The maximum atomic spin moment of 10 crystals of 5 elements is computed candidate by candidate at the PBEsol level in SIESTA 5.4.2 until a value of 3.549 μB within 0.100 μB is obtained. The following table lists the candidates together with their density of states near the Fermi level, taken from earlier calculations.

| candidate | DOS within 0.2 eV of the Fermi level (states/eV per atom) |
|---|---|
| Ti2MnAl2FePt2 (P-4m2) | 0.3 |
| BaYFeCuO5 (P4mm) | 0.2 |
| BaYMnCuO5 (P4mm) | 0.2 |
| Ti2MnAl2FePd2 (P-4m2) | 0.4 |
| Ba2MnCu2Se2O2 (I4/mmm) | 0.3 |
| SrCaNbFeO6 (F-43m) | 0.4 |
| Ba2CoCu2Se2O2 (I4/mmm) | 0.5 |
| SrCaTaFeO6 (F-43m) | 0.2 |
| SrCaFeBiO6 (F-43m) | 0.2 |
| BaYCrCuO5 (P4mm) | 0.3 |

For crystals of 5 elements, it is known from earlier results that the maximum atomic spin moment is mostly smaller where the density of states near the Fermi level is higher. This relation is applied when candidates are chosen. For Ti2MnAl2FePd2, chosen as the starting candidate, the maximum atomic spin moment is found to be 0.999 μB. Since this result is too low, a crystal with a lower density of states near the Fermi level is selected next: BaYFeCuO5, with 0.2 states/eV per atom, which gives 3.485 μB. The target of 3.549 μB is thus met by this crystal, and no further candidates were examined.